We ask at which isotropic strain the energy above the undeformed crystal of Au (fcc) reaches 109 meV/atom, within 8 meV/atom. We answer this with r2SCAN calculations in the unnamed plane-wave code. Calculations are available only at +1.13, +1.73, +4.17 and +5.51 %.

We start at +1.73 %. This gives 21 meV/atom. The current result is too low. It is known that the energy rises as the crystal is deformed further. This points to +4.17 %, which yields 107 meV/atom. It matches 109 meV/atom within the tolerance. The search ends after two runs.